The question is which biaxial strain in the (001) plane brings the density of BaZnSeO (Pm) to 5.684 g/cm³ within 0.010 g/cm³. I calculate this with PET-MAD-S 1.6 in UPET 0.3.1. Only the settings -3, -1.5, 0, +1.5 and +3 % can be calculated here.

Starting at 0 %, I get 5.522 g/cm³. So far the result is too low, and stretching a crystal usually lowers its density. I therefore tried −1.5 % next and got 5.597 g/cm³. From a straight line through the last two points, the target should lie at about −3.2 %. The closest setting I can use is −3 %, and it gives 5.680 g/cm³. This falls within the tolerance, so I ended the search.